Calculations with PET-OMAD-S+D3(BJ) in UPET are used to find the biaxial strain in the (0001) plane at which LiScS2 (R-3m) attains a density of 3.055 g/cm³, to within 0.006 g/cm³. Calculations are available only at the settings -3, -2, -1 and 0 %.

At 0 %, the initial run gives 2.936 g/cm³. It is known that stretching a crystal usually lowers its density. As the result so far is too low, the search moves to -2 %, where the value is 3.014 g/cm³. A linear estimate from the last two results places the target near -3.1 %. The closest setting available, -3 %, yields 3.057 g/cm³. The result therefore matches the target of 3.055 g/cm³ within the tolerance, and no further runs are needed.